We run GPAW with PBEsol at several values of the strain along [001] under uniaxial stress until the minimum direct gap of Sr2TiSnO6 (I4/m) lies within 0.005 eV of 3.046 eV. The setup permits runs at -1.6, -0.8, 0, +0.8 and +1.6 %. No intermediate or further settings enter the calculation.

Starting at 0 %, we find 3.092 eV.

Too high. A single run gives no direction, so we add a run at +1.6 %, which yields 3.048 eV.

This lies within the tolerance, and the search ends after two runs.